### Volume per atom of AlGa4P5 (R3m) as a function of biaxial strain in the (0001) plane

At which biaxial strain in the (0001) plane does the volume per atom of AlGa4P5 (R3m) come to 20.50 Å³, within 0.05 Å³? The question is addressed by calculations with PBEsol, carried out in VASP. Calculations are available only at 0, +0.8, +1.6 and +2.4 %, so the question can be answered only for these settings.

A first calculation is made at 0 % and gives 20.16 Å³.
Given that stretching a crystal usually gives it more volume, and that the present value is too low, the setting +0.8 % follows. Its result is 20.41 Å³.
Since the last step did not go far enough, the setting is moved further in the same direction, to +1.6 %, where the result is 20.66 Å³.
The target 20.50 Å³ falls between the results for +0.8 % and +1.6 %, which are adjacent settings. Both miss the tolerance. Closest: +0.8 %, at 20.41 Å³. A straight line between the two results crosses the target near +1.09 %.